### Finding the pressure that gives PbS (rock salt) a chosen mean nearest-neighbour distance

For PbS (rock salt), the mean nearest-neighbour distance should reach 2.9371 Å, within 0.0020 Å. The pressure needed is found with r2SCAN in GPAW 26.7.0. Calculations are available only at 0, 1, 2 and 3 GPa.

The first run, at 0 GPa, gives 2.9836 Å. So far the result is too high, and pressure usually brings the atoms closer together. The search therefore continues with 2 GPa, giving 2.9518 Å.

By a straight line through the last two points the target lies at about 2.9 GPa. The run at 3 GPa, nearest to it, gives 2.9375 Å. That lies close enough to the target of 2.9371 Å, and the search stops here.

For reference, the runs are listed below in the order they were made.

```
pressure (GPa)  mean nearest-neighbour distance (Å)
0                                            2.9836
2                                            2.9518
3                                            2.9375
```